Results of the gap between filled and empty levels search over point defects in crystals that contain indium

Which of the 15 point defects in crystals that contain indium has a gap between filled and empty levels of 1.135 eV, give or take 0.100 eV? I checked one candidate at a time with HSE06 calculations in the unnamed plane-wave code. The table below collects the distance to the site's neighbours of the candidates from earlier calculations.

| candidate | crystal structure | defect | mean distance to neighbours (Å) |
|---|---|---|---|
| InAs | zinc blende | 6.25% Nb | 2.578 |
| InAgSe2O8 | C2/m | F-doped, cell of 48 atoms | 1.938 |
| InBiO3 | R3c | Ge-doped, cell of 40 atoms | 2.325 |
| InCuSe2 | I-42d | Sc-doped, cell of 32 atoms | 2.584 |
| In2O3 | R-3c | Se-doped, cell of 40 atoms | 2.176 |
| ZnIn2SnAs4 | I-42m | P-doped, cell of 32 atoms | 2.529 |
| Na3InP2O8 | C2/m | N-doped, cell of 42 atoms | 1.647 |
| In2Ge2O7 | C2/m | Si-doped, cell of 33 atoms | 1.636 |
| CrIn2TeO8 | Cmmm | F-doped, cell of 24 atoms | 2.004 |
| InAg2BSe4 | I-4 | Ga-doped, cell of 32 atoms | 2.449 |
| InCuTe2 | I-42d | Br-doped, cell of 32 atoms | 2.926 |
| InCdAgSe3 | Cm | Au-doped, cell of 36 atoms | 2.664 |
| Al4In3As7 | R3m | P-doped, cell of 42 atoms | 2.433 |
| AgInTe2 | I-42d | P-doped, cell of 32 atoms | 2.488 |
| InAgO2 | R-3m | Al-doped, cell of 28 atoms | 1.960 |

Among point defects in crystals that contain indium, a larger distance to the site's neighbours has mostly gone with a smaller gap between filled and empty levels in earlier results. That steered which candidate I picked next.

The first candidate was Br-doped InCuTe2, and its gap between filled and empty levels came out as 0.000 eV.

Since the result was too low, I moved to a crystal with a smaller distance to the site's neighbours, Sc-doped InCuSe2 (2.584 Å), and got 1.078 eV.

That matches the target of 1.135 eV, so the search among the crystals ended here after two runs.